Calculations with HSE06 in VASP determine which share of Cd replaced by Mg brings the effective electron mass of CdSe (zinc blende) to 0.128 mₑ, within 0.007 mₑ. The available settings are restricted to 0, 25, 50, 75 and 100 %.

Starting point: 0 %, with a result of 0.108 mₑ. Because the starting setting lies at the edge of the range and its result is too low, the remaining settings all lie on one side. Of these, 50 % is run next and yields 0.166 mₑ. A straight line through the last two runs reaches the target at about 17 %. The nearest available setting is 25 %, which gives 0.141 mₑ. Neither 0 % nor 25 % reaches the tolerance, although the target of 0.128 mₑ lies between their results and the two settings are neighbours. The search therefore ends without a match. Closest: 25 %, with 0.141 mₑ. By linear interpolation, the target would be reached at about 15 %.